## A screen of crystals of space group C2/m that contain sulfur for a chosen formation energy

We want to find which of 14 crystals of space group C2/m that contain sulfur has a formation energy of −0.7376 eV/atom, within 0.0400 eV/atom. We calculate the formation energy for one candidate at a time with PBEsol in VASP. The table below lists the known mean atomic mass of each candidate.

```
candidate	mean atomic mass (u)
Sr6Si2SO	63
Ge7Se5S2	69
Li2FeS3	28
Ge5Se3S2	66
Fe2SeS	56
Sn7Se5S2	92
Sr2TaAlS6	58
Pb7Se5S2	136
Fe3S4	42
MnSbS2Br	64
Li3AlGa2S6	32
MgCuS2	38
NbV3S8	42
Mg3ZnS4	33
```

To choose the next candidate, I rely on earlier results for crystals of space group C2/m that contain sulfur: those with a higher mean atomic mass mostly have a higher formation energy.

Our first calculation treats Fe2SeS and gives a formation energy of −0.1626 eV/atom.

With the result above the target, we turn to a lower mean atomic mass. The candidate Li2FeS3 has a mean atomic mass of 28 u and gives −0.8260 eV/atom.

We fit a straight line to the last two results and obtain a mean atomic mass of about 32 u for the target. The closest remaining candidate, Li3AlGa2S6 with 32 u, gives −1.0434 eV/atom.

Against the rule of thumb, Li3AlGa2S6 takes us further from the target. The mean atomic mass alone does not decide the outcome, and we go on. Because the result is too low, we move to a higher mean atomic mass and choose Fe3S4 (42 u). Its result is −0.5730 eV/atom.

A straight line through the last two results places the target at a mean atomic mass of about 39 u. Of the remaining candidates, MgCuS2 comes closest (38 u), and it gives −0.7313 eV/atom.

The search stops here, after five runs, because this crystal meets the target closely enough.